The task is to find the strain along [1-100] under uniaxial stress at which Ga4Se3S (P3m1) has a volume per atom of 23.83 Å³, within 0.02 Å³. For this, calculations are made with PBE+D3(BJ) in GPAW 26.7.0. Calculations can be run only at the following settings: -1, 0, +1 and +2 %.

The search is started at +1 %, where 23.94 Å³ is obtained. The result obtained so far is too high. This can be corrected by using the fact that stretching a crystal usually gives it more volume. On that basis 0 % is chosen, giving 23.82 Å³. The difference from the target, 23.83 Å³, is now within the tolerance, so the search can be ended. For exactly 23.83 Å³, a setting of about +0.08 % would be needed, if the runs are interpolated.